The aim is to find, among 15 crystals of three elements, one with a density of 6.791 g/cm³ to within 0.200 g/cm³. Each candidate is calculated in turn with PBE in VASP 6.6.1. The known mean atomic mass of all candidates is listed in the following table.

| candidate | structure | mean atomic mass (u) |
|---|---|---|
| Y4S3N2 | C2/m | 53 |
| Ga2InO | P4/mmm | 68 |
| BiTe3O2 | P-4m2 | 104 |
| Al3BAs4 | P-4m2 | 49 |
| Al3BN2 | Cmmm | 20 |
| Zn5Se2S3 | P1 | 58 |
| AlBiO3 | R3c | 57 |
| CaSn3N2 | P6/mmm | 71 |
| GeSb2Te4 | I-42m | 118 |
| TaBiTe4 | Cmmm | 150 |
| GaGe2Se | P-3m1 | 73 |
| CsBe3Ag | P4mm | 54 |
| Y2ScAs3 | R-3m | 75 |
| RbPd4N3 | Amm2 | 69 |
| Al3S4I | Pmm2 | 42 |

For crystals of three elements, earlier results link a higher mean atomic mass to a higher density in most cases. Candidates are picked with this in mind. Starting with Al3BAs4, we obtain 3.854 g/cm³. The result falls short of the target. We move to a higher mean atomic mass and take BiTe3O2 (104 u), which yields 6.778 g/cm³. With this, the crystal that was looked for is found.